Tuning the band gap of GeO2 (rutile) by varying the biaxial strain in the (001) plane

I wanted to know at which biaxial strain in the (001) plane the band gap of GeO2 (rutile) would come to 3.840 eV, within 0.020 eV. This was worked out with HSE06 calculations in VASP. The atomic positions and cell shapes came from an earlier relaxation with PBEsol. We were able to run the calculations at -3.6, -2.4, -1.2 and 0 % and at no other settings.

The first run, at 0 %, gave 3.558 eV.

The value from the first run was too low, and that run had been made at one end of the range of settings. This left only settings on one side, and of these -2.4 % was run next, giving 3.854 eV.

This met the target of 3.840 eV within the tolerance, so the search was complete.